Finding the biaxial strain in the (100) plane at which GaAlN2 (Cm) reaches a target mean nearest-neighbour distance

Calculations with PBE in the unnamed code are used to find the biaxial strain in the (100) plane at which the mean nearest-neighbour distance of GaAlN2 (Cm) equals 1.9041 Å within 0.0020 Å. The choice is limited to -3.6, -2.4, -1.2 and 0 %, since calculations are possible at these settings and at no others.

The first run, at 0 %, gives 1.9190 Å. It is known that stretching a crystal usually moves its atoms apart. Because the current value is too high, the next run used -1.2 % and obtained 1.9047 Å. That result is within the tolerance, and the search stops after two runs.